We look for the share of Ir replaced by Cu at which YIr (CsCl type) has a volume per atom of 19.59 Å³. A result within 0.03 Å³ of this counts as a match. All runs use PET-OMAD-S in UPET. The settings available to us are limited to 0, 25, 50, 75 and 100 %, so the search has to stay within these values.

As a starting point we choose 25 %, and the calculation gives 19.49 Å³. This is too low. From one run alone we cannot tell which way to move, so a second run is made at 75 %. It gives 19.79 Å³. A linear estimate from the last two runs puts the target at about 42 %. The nearest setting we can use is 50 %, which gives 19.60 Å³. Because this is within the tolerance, the search is finished after three runs.